Screening of crystals that contain phosphorus for a target volume per atom

This section searches 14 crystals that contain phosphorus for one with a volume per atom of 14.423 Å³ to within 0.600 Å³, calculating the volume per atom of each candidate in turn with PBEsol in VASP.

Known mean atomic mass of the candidates:

```
candidate      structure  mean atomic mass (u)
K4PI                R-3m                 52.38
Al3GaSb3P             Pm                 68.37
Al2Ga3InAs4P2         Pm                 61.63
In3SbP2             C222                 88.03
Ti2P4Te            P-6m2                 49.60
P2O3            P4_2/mcm                 21.99
Al3GaP2N2           P3m1                 30.08
HfGaP2F            P-6m2                 65.83
VP2                 C2/m                 37.63
GaIn4Sb2P3           R3m                 86.54
Y2AsPSe8           I-4m2                 76.29
CuPdP              P-62m                 66.98
Ca3Ag3As2P            P3                 69.41
GaIn2SbP2           Imm2                 80.51
```

Among crystals that contain phosphorus, a higher mean atomic mass mostly goes with a larger volume per atom, according to earlier results. The choice of the next candidate follows this trend. Starting with Ti2P4Te gives 23.870 Å³. Too high. Moving to a lower mean atomic mass, Al3GaP2N2 (30.08 u) is calculated next and gives 15.184 Å³. Linear estimate from the last two points: target at a mean atomic mass of about 28.37 u. Closest remaining candidate: P2O3, at 21.99 u. Result: 10.738 Å³. Search ended without a match. From the results obtained and the search rule, the wanted crystal should have a mean atomic mass between 21.99 u and 30.08 u. No untried candidate falls in this interval. Closest result: Al3GaP2N2, with 15.184 Å³.